**Finding the biaxial strain in the (001) plane that gives Pb3SeS2 (I4/mmm) a target density**

To find the biaxial strain in the (001) plane that brings the density of Pb3SeS2 (I4/mmm) to 7.311 g/cm³ (within 0.020 g/cm³), I ran a series of PBE calculations with VASP 6.6.1. The settings available are 0, +0.8, +1.6 and +2.4 %. No other values can be run.

The run at 0 % is the starting point, and it yields 7.528 g/cm³. At this point the result is too high. The physics helps here: stretching a crystal usually lowers its density. So +1.6 % is the sensible next step, and it returns 7.324 g/cm³. The result is within the tolerance around the target, which ends the search after two runs.